Calculations with the unnamed plane-wave code at the PBE level are used to find the uniaxial strain along x at which WSi2 (I4/mmm) has a pressure of -2.9 GPa ± 0.4 GPa. Runs exist for -2.5, -2, -1.5, -1, -0.5, +0.5, +1, +1.5, +2, +2.5 and +3 % only. Other settings are not covered.

The search starts at +1 %, which gives -2.0 GPa.

Value so far: too high. Physically, stretching a crystal lowers the pressure in it. The search therefore moves to +1.5 %, with the result -3.0 GPa. The result matches -2.9 GPa within the tolerance. The search ends after two runs.